Which of 11 crystals that contain indium has a mean nearest-neighbour distance of 2.2647 Å, within 0.0200 Å? The mean nearest-neighbour distance is calculated for one candidate at a time. The calculations use PET-OMAD-S in UPET. Each candidate comes with a known mean atomic mass. The values are listed here.

```
candidate     structure  mean atomic mass (u)
AlIn4As3N2          R3m                  73.9
Ga2In2SbP3         Amm2                  73.0
Ga3InB2As6         P3m1                  66.3
Sc2AlIn2N5         R-3m                  41.7
In2O              Pn-3m                  81.9
In5Sb2P3           Imm2                  91.1
AlGaIn2Sb3As         Cm                  95.8
GaIn4As5           Imm2                  90.4
In8As7P              Pm                  92.1
LuScIn2N4            Cm                  63.2
InB3N4            P-43m                  25.4
```

Among crystals that contain indium, a higher mean atomic mass mostly goes with a larger mean nearest-neighbour distance. Earlier results show this. We use it to pick the next candidate.

The search begins with In5Sb2P3. The mean nearest-neighbour distance is 2.5953 Å.

The value is too high. The next crystal, LuScIn2N4, has a lower mean atomic mass: 63.2 u. It gives 2.2775 Å.

This crystal meets the target of 2.2647 Å. The search is complete.